This section searches 9 crystals that contain molybdenum for one whose formation energy is -1.119 eV/atom, within 0.050 eV/atom. Each candidate is calculated in turn with PBE in Quantum ESPRESSO.

For each candidate, the volume per atom is already known from earlier calculations and is given below.

```
candidate   structure  volume per atom (Å³)
ReMoB2         I4_1md                10.241
Au7Mo           Im-3m                18.065
Nb2MoCN2        P-6m2                10.842
TaV2MoO6           R3                10.578
Ti3MoN2            Pc                12.478
IrMo2        fluorite                18.179
Mo5Si3       P6_3/mcm                14.571
Hf2TiMoSi4       Pmmm                16.041
TiMoN2            P-6                10.596
```

Since earlier results for crystals that contain molybdenum show a larger volume per atom mostly going with a higher formation energy, the volume per atom is used to guide the choice.

1. Starting with Au7Mo, the calculation gives 0.268 eV/atom.
2. The result lies above the target. The next candidate therefore has a smaller volume per atom: Ti3MoN2, at 12.478 Å³, which gives -1.092 eV/atom.

This matches the target of -1.119 eV/atom, so the search stops with this crystal.